### Matching the film height of NbCrTe4 (single layer) to a target through the biaxial strain in its plane

Using MACE 0.3.16 and MACE-MPA-0, we sought the biaxial strain in its plane at which the film height of NbCrTe4 (single layer) comes to 3.414 Å, with a tolerance of 0.007 Å. The possible settings are 0, +1, +2 and +4 %, and no others.

Starting at +1 %, we obtain 3.513 Å. Since the value is too high and one run leaves the direction open, we test 0 % and get 3.546 Å.

From a straight line through the last two runs, the estimate is +4.0 %. The run at +4 %, nearest to it, gives 3.412 Å. That is within tolerance, so no further run is needed. The search took three runs.